## Finding a target maximum atomic spin moment among crystals of the Cu3Au type

Which of 10 crystals of the Cu3Au type has a maximum atomic spin moment of 1.94 μB, within 0.08 μB? To find out, the maximum atomic spin moment is calculated for one candidate at a time with r2SCAN in the unnamed plane-wave code. Earlier calculations give the volume per atom of each candidate, and these values are listed in the table below.

```
candidate  volume per atom (Å³)
CrPd3                     14.73
Co3Pt                     12.19
EuSn3                     26.90
CoAg3                     16.16
Fe3Pt                     13.13
Al3Mo                     15.09
MnBe3                      8.63
CoAu3                     16.36
Nd3Tl                     30.78
CoNi3                     10.65
```

The choice of candidates is guided by what earlier results show for crystals of the Cu3Au type, namely that those with a larger volume per atom mostly have a larger maximum atomic spin moment. We start with Fe3Pt, for which the calculation gives 3.09 μB. That result is too high, so a crystal with a smaller volume per atom comes next: MnBe3, whose volume per atom is 8.63 Å³. It gives 1.67 μB. From the last two points, a straight line reaches the target at a volume per atom of about 9.49 Å³. We therefore calculate CoNi3, whose volume per atom of 10.65 Å³ is closest, and obtain 1.95 μB. Because this result meets the target of 1.94 μB within the tolerance, this crystal is the one the search was after.